This section looks for the thickness of a hydrogen-capped film with (10-10) faces that gives SiC (wurtzite) an electron affinity of 1.831 eV, allowing a tolerance of 0.040 eV. The calculations were carried out with HSE06@PBE in GPAW. All structures had first been relaxed with PBEsol, and these relaxed structures were then used for the calculations. The calculations were limited to the settings 5.3, 8, 10.7 and 13.3 Å. Any answer therefore refers to one of these values rather than to a point in between.

I started at 8 Å, which gives 1.631 eV.

The value is below the target, but with only one result the direction is unclear, so I tried 5.3 Å next, which gives 1.244 eV.

The last step went the wrong way, so the next run was on the other side, at 13.3 Å. It gives 1.960 eV.

The target lies between the results at 8 Å and 13.3 Å, so the next run was at 10.7 Å, between the two. It gives 1.838 eV.

Since this is within the tolerance, the search stopped at this point, having taken four runs.